## Screening crystals of space group I-4 by minimum direct gap

Goal: find which of 10 crystals of space group I-4 has a minimum direct gap of 2.1 eV, within 0.1 eV. We calculate the minimum direct gap one candidate at a time with TASK in GPAW. Before these calculations, all structures had been relaxed with r2SCAN.

Here is the mean atomic mass for every candidate, known before the search:

```
candidate   mean atomic mass (u)
Ba2SiGeN4                   53.9
Zn2SiGeAs4                  66.4
Sr2SiGeN4                   41.5
InCu2BS4                    47.6
AlAsS4                      38.4
Ca2SiGeN4                   29.6
Zn2SiGeP4                   44.4
LiGaSiSe4                   60.1
Cu2ZnSnS4                   54.9
Mg2SiGeN4                   25.7
```

Earlier work on crystals of space group I-4 suggests a rule of thumb: where the mean atomic mass is higher, the minimum direct gap is mostly smaller. We follow it here. The first run is Mg2SiGeN4, giving 5.0 eV. The last result is above the target, so the search moves to a higher mean atomic mass. InCu2BS4, with 47.6 u, gives 2.1 eV. InCu2BS4 does it, with 2.1 eV. That is two runs in total.